We searched for the strain along [0001] under uniaxial stress that brings the mean nearest-neighbour distance of Mg6ZnS7 (R-3m) to 2.603 Å within 0.001 Å, using PBE in VASP. The possible settings are -1.5, -0.75, 0, +0.75 and +1.5 %, and no others.

The first run, at 0 %, gives 2.600 Å. +1.5 % is run next, because the value is too low and stretching a crystal usually moves its atoms apart. It gives 2.607 Å. A linear estimate from the last two runs puts the target at about +0.64 %, so we run the closest setting, +0.75 %, and get 2.603 Å. The result is within tolerance, which ends the search after three runs.